The aim is to find, among 16 crystals that contain tellurium, a crystal whose isotopically pure lattice thermal conductivity at 300 K equals 9.4 W/(m K) to within 0.6 W/(m K). Candidates are evaluated successively by PBEsol calculations with VASP. Previously calculated values of the transverse speed of sound are available for all candidates and are reported in the table that follows.

```
candidate    structure  transverse speed of sound (km/s)
Zn4TeS3          P-43m                              2.56
Zn2TeS             R3m                              2.30
Cd3Te2S          I-4m2                              1.62
CdAg2SnTe4       I-42m                              1.48
Zn5TeSeS3          R3m                              2.48
CdPb2Te2S        P-3m1                              1.64
BaPdTe          I4_1md                              1.86
KYTe2             R-3m                              1.99
Zn3TeS2           P3m1                              2.47
Be2TeS           P-4m2                              3.50
Mg2Zn2CdTe5      I-4m2                              1.79
Sr2CaTe3         P-3m1                              2.18
Cd4Te3Se         P-43m                              1.57
Cd2TeSe          P-4m2                              1.59
Cd3Te2S           P3m1                              1.62
KNaTe           P4/nmm                              1.79
```

The choice of the next candidate is informed by earlier results for crystals that contain tellurium, in which the isotopically pure lattice thermal conductivity at 300 K tends to be higher where the transverse speed of sound is higher. For the first candidate, Cd3Te2S (I-4m2), the calculation yields 3.7 W/(m K). The result being too low, the search proceeds to BaPdTe, whose transverse speed of sound of 1.86 km/s is higher. It returns 2.2 W/(m K). For BaPdTe, the value departed from the target against expectation, so the transverse speed of sound alone does not determine the outcome. The search proceeds nonetheless. With the result too low, Sr2CaTe3 is selected for its higher transverse speed of sound (2.18 km/s). Its calculated value is 5.9 W/(m K). The linear estimate based on the preceding two results gives a transverse speed of sound of roughly 2.48 km/s. We therefore calculate Zn5TeSeS3 (2.48 km/s), the closest remaining candidate, and obtain 9.4 W/(m K). With this result, the desired crystal has been found after four runs in total.